In this example we have 13 crystals that contain lutetium and want to find one whose band gap is 4.0 eV, within 0.2 eV. The band gap is calculated for one candidate at a time, using HSE06 in the unnamed plane-wave code.

Before we start, it helps to look at what earlier calculations tell us. The following table gives the volume per atom for each candidate.

<table>
<tr><th>candidate</th><th>structure</th><th>volume per atom (Å³)</th></tr>
<tr><td>LaLuO3</td><td>Pnma</td><td>14.7</td></tr>
<tr><td>Ba3Lu2O6</td><td>I4/mmm</td><td>18.0</td></tr>
<tr><td>Lu2BiN</td><td>P4/nmm</td><td>22.0</td></tr>
<tr><td>Lu2VBiO8</td><td>I-4</td><td>12.1</td></tr>
<tr><td>LuBiO4</td><td>I4_1/a</td><td>12.7</td></tr>
<tr><td>Lu2GeTe</td><td>I-42d</td><td>36.2</td></tr>
<tr><td>Lu3Si5N9O</td><td>Pbcm</td><td>11.6</td></tr>
<tr><td>LaLuSe3</td><td>Pnma</td><td>27.6</td></tr>
<tr><td>LuAl2BiO6</td><td>P4/mmm</td><td>10.1</td></tr>
<tr><td>LuScV2O8</td><td>I-4m2</td><td>12.2</td></tr>
<tr><td>LuTaO4</td><td>Cmc2_1</td><td>13.1</td></tr>
<tr><td>LuSiO</td><td>R-3m</td><td>16.4</td></tr>
<tr><td>LaLuAl2O6</td><td>P4/mmm</td><td>10.3</td></tr>
</table>

Earlier work on crystals that contain lutetium shows a trend that helps here, since a larger volume per atom tends to come with a smaller band gap. Following this trend, we can pick the next candidate more sensibly.

1. To get started, we calculate LuScV2O8 and obtain 4.4 eV.
2. This is too high, so we next try a crystal with a larger volume per atom: LuTaO4, whose volume per atom is 13.1 Å³. It gives 5.2 eV.
3. For LuTaO4 the rule of thumb fails, since the value moved away from the target. We keep in mind that the volume per atom is not all that counts and continue. To bring the value down toward the target, we pick a crystal with a larger volume per atom, namely Ba3Lu2O6 with 18.0 Å³. It yields 3.9 eV.

That is close enough to 4.0 eV, which makes this crystal the one we wanted. We needed three runs to find it.